### Finding the share of Al replaced by Ni at which Al (fcc) reaches a given density

We want to find the share of Al replaced by Ni that brings the density of Al (fcc) to 8.37 g/cm³, with a tolerance of 0.30 g/cm³, using PBEsol calculations in VASP 6.6.1. We are restricted to the settings 0, 25, 50, 75 and 100 %, and no other runs can be performed.

The first run, at 0 %, gives 2.76 g/cm³. With the first setting taken from one end of the range, the value it gives is too low, and so the search can only continue in one direction. Moving on to 50 %, we obtain 6.07 g/cm³. A linear estimate from the last two points puts the target at roughly 85 %, so the next run is at 75 %, the nearest setting we can use. It yields 7.74 g/cm³. That moved towards the target without reaching it, so the next run goes on to 100 % and yields 9.40 g/cm³. The settings 75 % and 100 % are neighbours among those available, and the target of 8.37 g/cm³ lies between their results, yet neither result falls within the tolerance. The closer of the two is 75 %, with 7.74 g/cm³. A straight line drawn between the two results would reach the target at about 84 %.

To close the exercise, the table below summarizes each run in the sequence in which it was made.

\begin{tabular}{lr}
\hline
share replaced (\%) & density (g/cm³) \\
\hline
0 & 2.76 \\
50 & 6.07 \\
75 & 7.74 \\
100 & 9.40 \\
\hline
\end{tabular}